Calculations (PET-OMat-S, UPET 0.3.1) are used to find at which pressure the lattice parameter a of BaAl4 (I4/mmm) equals 4.50 Å, to within 0.01 Å. Only the settings 0, 2, 4 and 6 GPa are available for calculation.

Run 1, at 6 GPa: 4.40 Å. Because pressure usually shortens the lattice parameters, and the value obtained so far is too low, the search was moved to 2 GPa. This run gave 4.50 Å. The result lies within the tolerance of the target, so the search was ended after two runs.